**Setting the lattice parameter c of NbMoN2 (P-6m2) by pressure**

Calculations with MACE-MPA-0 in MACE 0.3.16 are used to locate the pressure at which the lattice parameter c of NbMoN2 (P-6m2) equals 11.0480 Å to within 0.0100 Å. Runs are available only at 0, 5, 10, 15 and 20 GPa.

A first calculation at 20 GPa yields 10.9952 Å. The last result is too low. Given that pressure usually shortens the lattice parameters, the search continues with 10 GPa. The result there is 11.0900 Å. A linear estimate from the last two runs puts the target near 14.4 GPa. The closest setting available is 15 GPa, and it yields 11.0425 Å. The result matches the target of 11.0480 Å within the tolerance, so the search stops after three runs.

The table below lists all runs described above in the order in which they were made.

| pressure (GPa) | c (Å) |
|---|---|
| 20 | 10.9952 |
| 10 | 11.0900 |
| 15 | 11.0425 |